This search covers 11 crystals of three elements. The target is a volume per atom of 10.460 Å³, within 0.500 Å³, calculated with PBEsol in VASP for one candidate at a time. Each candidate's mean atomic mass is known beforehand and given in the table.

```
candidate	mean atomic mass (u)
Co3NiC2 (Pm)	43.25
CoSiGe (P-62m)	53.22
Cd6TeSe5 (R3)	99.74
Li2TiTa (Pmm2)	60.67
Li2CO3 (P6_3/mcm)	12.31
Sn2AsP (P4/mmm)	85.83
Cd2HgF6 (Immm)	59.93
Mg5Zn2O7 (C2/m)	26.02
Nb3VC2 (P3m1)	58.95
GeSn3O8 (C2/m)	46.40
WSiO4 (Pmmm)	45.99
```

Previous calculations on crystals of three elements show a tendency for the volume per atom to be larger when the mean atomic mass is higher, and this informs the selection.

Starting with Li2TiTa, the result is 16.716 Å³. The value lies above the target. The next candidate has a lower mean atomic mass: Co3NiC2, at 43.25 u, which gives 8.893 Å³. By a linear estimate from the last two results, the target corresponds to a mean atomic mass of about 46.74 u. The nearest remaining candidate is GeSn3O8, at 46.40 u. It gives 11.475 Å³. The result exceeds the target, so the search turns to a lower mean atomic mass. With WSiO4, whose mean atomic mass is 45.99 u, the value is 9.662 Å³. Status: no match. Wanted mean atomic mass: between 45.99 u and 46.40 u, as inferred from the results so far and the search rule. Untried candidates in that range: none. Closest result: WSiO4, 9.662 Å³.